**Finding the biaxial strain in the (001) plane that gives Li5CuSO2 (P4/mmm) a set density**

Question: at which biaxial strain in the (001) plane does the density of Li5CuSO2 (P4/mmm) reach 2.35 g/cm³, within 0.01 g/cm³? Answered with PET-MAD-S 1.6 calculations in UPET 0.3.1. Calculations can be done at -1.2, 0, +1.2 and +2.4 % only.

At 0 % the calculation gives 2.43 g/cm³.

The value so far is too high. Since stretching a crystal usually lowers its density, the next setting is +1.2 %, which gives 2.39 g/cm³.

On a straight line through the last two runs, the target falls at about +2.4 %. The run at +2.4 %, closest to that, gives 2.35 g/cm³.

This is within the tolerance, so the search ends.